**Tuning the band gap of Al6GaP7 (R3m) through the strain along [1-100] under uniaxial stress**

We want to find the strain along [1-100] under uniaxial stress at which the band gap of Al6GaP7 (R3m) reaches 1.56 eV, within 0.01 eV. To answer this, we run revPBE calculations in SIESTA. Keep in mind that runs are possible at 0, +1, +2 and +3 % and at no other settings.

Our starting point is 0 %. There the result is 1.60 eV. Too high at the first, end-of-range setting. That leaves settings on one side only. The next, +2 %, gives 1.52 eV. If we draw a straight line through the last two results, it meets the target near +1.0 %. We therefore run at +1 %, the closest available setting, and obtain 1.56 eV. The result is within the tolerance of the target value, so no further runs are needed. In total the search took three runs.

The following table gathers every run discussed so far, listed in the order in which they were performed.

<table>
<tr><th>strain (%)</th><th>band gap (eV)</th></tr>
<tr><td>0</td><td>1.60</td></tr>
<tr><td>2</td><td>1.52</td></tr>
<tr><td>1</td><td>1.56</td></tr>
</table>